# A numerical search through crystals that contain sulfur for a wanted longitudinal speed of sound

Which of 12 crystals that contain sulfur has a longitudinal speed of sound of 3.07 km/s, within 0.08 km/s? I calculate the longitudinal speed of sound candidate by candidate with MACE-MPA-0 in MACE 0.3.16.

For every candidate I already have the mean atomic mass:

| candidate | structure | mean atomic mass (u) |
|---|---|---|
| AlGaIn2S6 | P-6m2 | 51.9 |
| Na2LaLuS4 | C2/m | 61.0 |
| GaInS3 | P6_3/mmc | 56.1 |
| HfTiS4 | P2_1/m | 59.1 |
| Cd4TeSeS2 | C2/m | 90.0 |
| ZnAu2SiSe2S2 | C2 | 88.7 |
| Zn8SeS6O | F-43m | 50.6 |
| SnPbSeS | Pmm2 | 109.2 |
| HfTiS4 | Pc | 59.1 |
| NaCu4SO3 | P3m1 | 39.7 |
| GaInS3 | R32 | 56.1 |
| Cd3Te2S | I-4m2 | 104.1 |

I guide the choice by a trend seen in earlier results for crystals that contain sulfur: those with a higher mean atomic mass mostly have a lower longitudinal speed of sound.

For the first candidate, Cd4TeSeS2, the result is 3.61 km/s.

The value is above the target. I move to Cd3Te2S, whose mean atomic mass is higher (104.1 u), and obtain 3.27 km/s.

Too high. The next candidate has a higher mean atomic mass: SnPbSeS (109.2 u). The result is 3.02 km/s.

With this crystal the target is met, and I end the search after three runs.